This search addresses the thickness of a film with (11-20) faces at which ZnS (P6_3mc) attains a mean nearest-neighbour distance of 2.264 Å (tolerance 0.002 Å), using SevenNet at the SevenNet-l3i5 level. Calculations were restricted to 3.8, 5.7, 7.6 and 9.5 Å.

The search is started at 9.5 Å, where 2.311 Å is obtained. The value from the first run at an extreme setting was found to be too high, which left settings on one side only. 7.6 Å was taken next and gave 2.294 Å. The change was in the correct direction yet insufficient. A run further along, at 5.7 Å, yields 2.293 Å. The previous step brought the value closer to the target without reaching it. Continuing to 3.8 Å gives 2.264 Å. The target of 2.264 Å is thus met within the tolerance, and no further runs were required.

Every run is reported in the table below in the order in which it was made.

\begin{tabular}{lr}
\hline
thickness (Å) & mean nearest-neighbour distance (Å) \\
\hline
9.5 & 2.311 \\
7.6 & 2.294 \\
5.7 & 2.293 \\
3.8 & 2.264 \\
\hline
\end{tabular}